Finding the biaxial strain in the (001) plane at which BAs (zinc blende) reaches a target density

The density of BAs (zinc blende) should come to 5.06 g/cm³, within 0.01 g/cm³. Calculations in ABINIT 10.8.3 with PBEsol show at which biaxial strain in the (001) plane this happens. Runs are possible only at 0, +1, +2 and +3 %.

The first run, at 0 %, gives 5.25 g/cm³. The value so far is too high. Since stretching a crystal usually lowers its density, the next run uses +2 %. It gives 5.10 g/cm³. By a straight line through the two latest runs, the target falls at about +2.5 %. The closest setting, +3 %, yields 5.03 g/cm³. No setting reaches 5.06 g/cm³ within the tolerance. +2 % and +3 % are neighbours, and their results bracket the target, but neither lies within the tolerance. The closest is +3 %, with 5.03 g/cm³. A straight line between the two results reaches 5.06 g/cm³ at about +2.6 %.

All runs described above appear here in the order of their execution.

| strain (%) | density (g/cm³) |
|---|---|
| 0 | 5.25 |
| 2 | 5.10 |
| 3 | 5.03 |